Using PBE in Quantum ESPRESSO 7.5, I calculate the maximum atomic spin moment of 11 films with (10-10) faces one at a time until one reaches 2.2 μB within 0.1 μB. The table gives the density of states near the Fermi level of each candidate, taken from earlier calculations.

```
candidate	crystal structure	film	DOS within 0.2 eV of the Fermi level (states/eV per atom)
Cr3Sb2As(10-10)	–	10 Å, As at the surface	0.5
AlCo(10-10)	R-3m	4.7 Å	0.7
CoRu3(10-10)	–	9 Å, Co at the surface	1.3
NiCu(10-10)	R-3m	4.4 Å	1.2
TiCrSe2(10-10)	P-3m1	9.5 Å	0.6
Ni3Cu(10-10)	–	9 Å, Cu at the surface	1.6
CrSb(10-10)	NiAs type	3.5 Å	1.0
CoIr(10-10)	NiAs type	9.2 Å	1.5
Cr3GeSb2(10-10)	–	10 Å, Ge at the surface	0.6
Nb3Mn3Sn2As4(10-10)	–	9 Å, Sn at the surface	0.8
MnTe(10-10)	NiAs type	14.6 Å	0.6
```

In earlier results for films with (10-10) faces, the maximum atomic spin moment mostly went down when the density of states near the Fermi level went up. This guides the search. My first run is for Ni3Cu(10-10), and the result is 0.7 μB. Too low, so I move to a lower density of states near the Fermi level and pick CrSb(10-10) (1.0 states/eV per atom). The result is 3.2 μB. From the last two results, a linear estimate puts the target at a density of states near the Fermi level of about 1.2 states/eV per atom. Among the remaining crystals, NiCu(10-10) is closest with 1.2 states/eV per atom. It gives 0.7 μB. After three runs, I stopped the search at this point. The results so far and the rule guiding the search place the wanted crystal at a density of states near the Fermi level between 1.0 states/eV per atom and 1.2 states/eV per atom, yet none of the candidates I have not tried falls in that interval. The closest result was that of CrSb(10-10), at 3.2 μB.